I am looking for the biaxial strain in the (0001) plane at which the band gap of GeTe (R3m) comes to 0.235 eV (within 0.020 eV), using PBE in FLEUR. The crystal structures used here had already been relaxed with r2SCAN before I ran these calculations. My runs are restricted to -2.4, -1.2, 0, +1.2 and +2.4 %.

My first calculation was at 0 %. The result is 0.499 eV. That is too high, but from one run I cannot yet say which way the setting should change. A second run at -2.4 % gives 0.241 eV. Since this is within the tolerance, no further runs were needed.